Selecting among crystals that contain rhenium by density of states near the Fermi level

Goal: a density of states near the Fermi level of 1.02 states/eV per atom, within 0.02 states/eV per atom, among 12 crystals that contain rhenium. Candidates are calculated singly with PBE in VASP 6.6.1. Earlier calculations give the mean nearest-neighbour distance of each candidate:

| candidate | structure | mean nearest-neighbour distance (Å) |
|---|---|---|
| GaNiPtRe | F-43m | 2.6502 |
| NbReSi | P-62m | 2.5436 |
| ReMo | CsCl type | 2.7154 |
| RuRe | R-3m | 2.7293 |
| TaReMo2P4 | Pmm2 | 2.4660 |
| ReMo | P3m1 | 2.7418 |
| Ti2RuRe | Heusler | 2.6838 |
| VRe4 | Fmmm | 2.6260 |
| TiRe | Cmmm | 2.6539 |
| CoRe2Si | F-43m | 2.5912 |
| SrCaRe2Bi4 | P4mm | 3.0168 |
| FeRe2SnC | P4/mmm | 2.1848 |

Among crystals that contain rhenium, a larger mean nearest-neighbour distance mostly goes with a higher density of states near the Fermi level, as earlier results show. The search uses this to pick candidates. For the first candidate, ReMo (P3m1), the result is 1.12 states/eV per atom. Too high, so we move to a smaller mean nearest-neighbour distance. For TiRe, with 2.6539 Å, the result is 0.99 states/eV per atom. The linear estimate from the last two results places the target near a mean nearest-neighbour distance of 2.6742 Å. The closest candidate left is Ti2RuRe (2.6838 Å), which yields 0.74 states/eV per atom. Against the rule of thumb, Ti2RuRe moved the value away from the target. The mean nearest-neighbour distance alone does not decide the outcome. Since the result lies below the target, I pick RuRe, whose mean nearest-neighbour distance is larger at 2.7293 Å. It gives 1.02 states/eV per atom. This is the crystal sought. It was found after four runs.